Which of 15 crystals that contain magnesium has a band gap of 4.047 eV, within 0.300 eV? Candidates are calculated one at a time with LAK in VASP 6.6.1.

Previous calculations give these mean nearest-neighbour distances for the candidates.

| candidate | mean nearest-neighbour distance (Å) |
|---|---|
| MgHf2O5 (Cmcm) | 2.0131 |
| Mg2P2O7 (C2/m) | 1.6200 |
| LiMg (WC type) | 3.1022 |
| MgCdSe2 (P3m1) | 2.6173 |
| Mg2SeS (P3m1) | 2.4855 |
| Mg3CuO4 (Pm-3m) | 2.1071 |
| Mg3PbS4 (Pm-3m) | 2.7565 |
| MgS2 (Pa-3) | 2.2540 |
| BaMg2Pb (P4/mmm) | 3.3763 |
| Mg3Pd (Cu3Au type) | 2.9747 |
| RbMgF3 (cubic perovskite) | 2.1937 |
| MgH2 (Pa-3) | 1.9569 |
| MgZnTe2 (P3m1) | 2.7326 |
| Na2MgS2 (P-4m2) | 2.6204 |
| Mg5Au (R32) | 3.0207 |

Previous data on crystals that contain magnesium link a larger mean nearest-neighbour distance to a smaller band gap in most cases, and that steers which candidate comes next.

A first calculation on Mg3Pd returns 0.000 eV.

Below target, so the next pick is RbMgF3, whose mean nearest-neighbour distance, 2.1937 Å, is smaller. Result: 8.366 eV.

The two most recent results, joined by a straight line, point to a mean nearest-neighbour distance of roughly 2.5969 Å. MgCdSe2, with 2.6173 Å, is the nearest remaining candidate, and its calculation gave 2.111 eV.

A linear estimate from the last two results places the target near a mean nearest-neighbour distance of 2.4862 Å. The closest remaining candidate is Mg2SeS (2.4855 Å), which gives 3.861 eV.

Found it. This crystal meets the tolerance after four runs.